# Finding the strain along [110] under uniaxial stress that gives ZnCd3Te4 (P-43m) the maximum zone-centre phonon frequency without LO shift we want

We want the strain along [110] under uniaxial stress at which the maximum zone-centre phonon frequency without LO shift of ZnCd3Te4 (P-43m) reaches 179.1 cm⁻¹, within 0.4 cm⁻¹, and we find it with LDA calculations in VASP. Here the calculations cover -3.6, -2.4, -1.2 and 0 % and no other settings.

We start at −1.2 % and get 176.0 cm⁻¹. We need a higher value but can't tell the direction from one run, so we check 0 %. It gives 173.5 cm⁻¹.

We take a linear estimate through the last two runs: about −2.7 %. The nearest available setting, −2.4 %, gives 179.3 cm⁻¹. We now hit 179.1 cm⁻¹ within the tolerance, which finishes the search after three runs.

This table collects the runs described above, in the order we did them.

```
strain (%)  max. phonon at Γ, no LO shift (cm⁻¹)
−1.2                                       176.0
0                                          173.5
−2.4                                       179.3
```